Finding the pressure that gives NaBiO2 (P4mm) a chosen minimum direct gap

At which pressure does the minimum direct gap of NaBiO2 (P4mm) come to 1.366 eV, within 0.050 eV? This is answered with calculations using PBE in VASP. The choice is limited to 0, 2.5, 5 and 7.5 GPa, because runs were possible only at these settings.

We start at 0 GPa, which gives 1.511 eV.

With the first run at the limit of the range and its value too high, only the settings on the far side were left to try. 2.5 GPa came next and gave 1.253 eV.

No available setting meets the target. The results for 0 GPa and 2.5 GPa enclose 1.366 eV, yet both lie outside the tolerance. Of these, 2.5 GPa comes closest with 1.253 eV. Interpolating in a straight line gives about 1.4 GPa for the setting that would match.